Finding a crystal with a chosen band gap among crystals that contain lead

The task is to find, among 11 crystals that contain lead, a crystal with a band gap of 3.97 eV give or take 0.10 eV. We work through the candidates one by one, using HSE06@PBE in GPAW. The atomic positions and cell shapes were relaxed in advance, using r2SCAN.

For every candidate, the mean atomic mass is known in advance and listed below.

| candidate | structure | mean atomic mass (u) |
|---|---|---|
| MoPbO4 | I4_1/a | 61 |
| MgPbSe2 | R-3m | 97 |
| Pb5Se4S | Immm | 138 |
| SrZr2PbO6 | Cmmm | 57 |
| HfPbO3 | P4mm | 87 |
| ZrSn2Pb3O9 | Pmm2 | 73 |
| Ge6SnPbTe8 | Cm | 111 |
| CsPbIF2 | P4/mmm | 101 |
| KPbCl3 | cubic perovskite | 71 |
| WPbO4 | I4_1/a | 76 |
| ZrHfPb2O6 | P4/mmm | 78 |

Among crystals that contain lead, a higher mean atomic mass usually goes with a smaller band gap, according to earlier results. This helps us decide which candidate to try next.

The first candidate is MgPbSe2, and its band gap comes out at 1.17 eV.

The value lies below the target, so we turn to SrZr2PbO6, whose mean atomic mass of 57 u is lower. It comes out at 4.20 eV.

Joining the last two results with a straight line points to a mean atomic mass of about 60 u. Among the remaining crystals, MoPbO4 is closest with 61 u. It yields 3.98 eV.

This is the crystal that meets the target, found after three runs.